**Adjusting the thickness of a film with (11-20) faces to reach a set minimum direct gap in LiBC (P6_3/mmc)**

Using LDA in VASP, we determined the thickness of a film with (11-20) faces required for the minimum direct gap of LiBC (P6_3/mmc) to equal 1.210 eV within 0.040 eV. The structures were not relaxed in this step but had already been optimised with PBE. Runs are available at 4.1, 5.5, 6.9 and 8.2 Å and at no other settings.

We began at 4.1 Å, which yielded 0.485 eV. An extreme setting was used for the first run, and its value fell short of the target. The remaining candidates therefore all lay to one side of it. Moving to 5.5 Å gave 0.765 eV.

Since the step did not go far enough, the next point was taken beyond it, at 6.9 Å, giving 1.034 eV. The last step moved in the right direction but not far enough, so the next calculation was made further on, at 8.2 Å. It gave 1.195 eV. With this value inside the tolerance, the search was concluded.